Tuning the mean nearest-neighbour distance of ZrTi3O8 (C222) by share of Ti replaced by Hf

For ZrTi3O8 (C222), we look for the share of Ti replaced by Hf that gives a mean nearest-neighbour distance of 1.966 Å within 0.002 Å. The mean nearest-neighbour distance is calculated with MACE-MPA-0, using MACE. Only the following settings can be used in a run: 0, 33.3, 66.7 and 100 %.

Run 1 is at 100 % and gives 2.075 Å.
The result of the first run, made at the edge of the range of settings, was above the target. This leaves settings on one side only. Of these, 33.3 % is run next, with the result 1.967 Å.
No further runs are needed, because this value is within the tolerance. In total, the search took two runs.